We calculate the effective electron mass of 12 crystals of space group Cm with SCAN in VASP 6.6.1, one candidate at a time, until one comes within 0.020 mₑ of 0.202 mₑ. The geometries going into these calculations come from a prior relaxation with PBEsol. For reference, the candidates and their minimum direct gaps from earlier calculations are:

```
candidate   minimum direct gap (eV)
AlGaS3                         1.74
Al2Ga3InN6                     2.10
AlInO3                         2.67
GaInAsP                        0.42
ScGa2In3N6                     1.12
MgZnCdO3                       1.25
AlGaO3                         4.00
AlGa3In2N6                     1.26
Ta2NbAsO10                     2.76
ScAlInN3                       2.48
MgZn3Se4                       2.06
LuAlGa2O6                      3.77
```

In earlier results for crystals of space group Cm, the effective electron mass was mostly larger where the minimum direct gap was larger. We use that to pick the next candidate.

We start with MgZn3Se4, which gives 0.143 mₑ. Too low, so we pick a candidate with a larger minimum direct gap. ScAlInN3 has 2.48 eV and gives 0.315 mₑ. A linear estimate from the last two results points to a minimum direct gap of roughly 2.20 eV. We take Al2Ga3InN6, at 2.10 eV the nearest one left, and obtain 0.207 mₑ. This crystal meets the target within the tolerance. The search took three runs in total.